So here's the problem: of 9 crystals of three elements, which one has an effective hole mass of 1.4 mₑ, to within 0.1 mₑ? We'll compute the effective hole mass one candidate at a time, with r2SCAN+rVV10 in VASP. We took the structures as relaxed with PBE and then ran the calculations on them.

The table below lists the minimum direct gap for every candidate, taken from earlier calculations.

| candidate | minimum direct gap (eV) |
|---|---|
| In6AsP5 (P3m1) | 0.6 |
| Bi3AsO7 (P-1) | 2.5 |
| In8As3P5 (Pm) | 0.5 |
| K2TeBr6 (Fm-3m) | 2.4 |
| YAl4N5 (I4/m) | 3.3 |
| Ga8As3P5 (Pm) | 1.3 |
| YIn4N5 (I4/m) | 1.0 |
| YGaN2 (P-4m2) | 2.0 |
| AlGa4N5 (R3m) | 2.2 |

For crystals of three elements, the minimum direct gap and the effective hole mass have mostly risen together in earlier results: a larger minimum direct gap, a larger effective hole mass. That tells us where to look next.

For the first run we take In8As3P5 and get 0.1 mₑ. The result is below the target, so we pick a crystal with a larger minimum direct gap, namely K2TeBr6 at 2.4 eV, and get 1.7 mₑ. The linear estimate says a minimum direct gap of about 2.0 eV. The best match left is YGaN2, with 2.0 eV, and it comes out at 1.4 mₑ. This is close enough to the target of 1.4 mₑ, so the search can stop with this crystal.